The question here is which of 15 crystals that contain tin has a minimum direct gap of 0.5 eV, within 0.1 eV, where the minimum direct gap is calculated with PBEsol in GPAW one candidate at a time.

From previous calculations we already know the formation energy of each candidate. These values are listed here.

```
candidate,formation energy (eV/atom)
Ag2SiSnCO7 (P2_1/m),-1.4293
BaHf2SnO6 (P4/mmm),-2.9100
MgGe2SnO7 (C2),-1.9060
Si2GeSnS8 (P2),-0.4728
TiSn2O6 (C2),-2.0781
Sn2Bi2O7 (Fd-3m),-1.5582
Ti2SnPbO6 (Fm-3m),-2.3036
GeSnO4 (C2),-1.4673
BaSrZrSnO6 (P4/mmm),-2.8341
HfSn2Pb3O9 (P4/mmm),-1.8002
Cd2SnO4 (spinel),-1.2745
Ti3SnO8 (R-3),-2.5875
Si3Ge4Sn (P-43m),0.0585
Sn2S3 (Pnma),-0.4727
HfSnN2F2 (P-4m2),-1.6306
```

The choice is guided by a pattern seen in earlier results for crystals that contain tin: a higher formation energy mostly comes with a smaller minimum direct gap.

For Ti2SnPbO6, the first candidate, the calculation yields 1.2 eV.

The target lies below this value. The next crystal should have a higher formation energy, and HfSnN2F2, at −1.6306 eV/atom, is chosen. Its result is 1.7 eV.

Contrary to the rule of thumb, HfSnN2F2 takes us further from the target, which shows that the formation energy alone does not decide the outcome. We carry on from here. Because the result is too high, we choose Si2GeSnS8 next, whose formation energy of −0.4728 eV/atom is higher. Its value is 1.9 eV.

The value for Si2GeSnS8 moved against the expected direction, so the formation energy is not all that counts here. We proceed with the remaining candidates. Because the result is too high, we choose Si3Ge4Sn next, whose formation energy of 0.0585 eV/atom is higher. Its value is 0.2 eV.

Below target. The next choice is Sn2S3, with a lower formation energy of −0.4727 eV/atom. Its result is 0.5 eV.

This crystal meets the tolerance, and the search closes after five runs.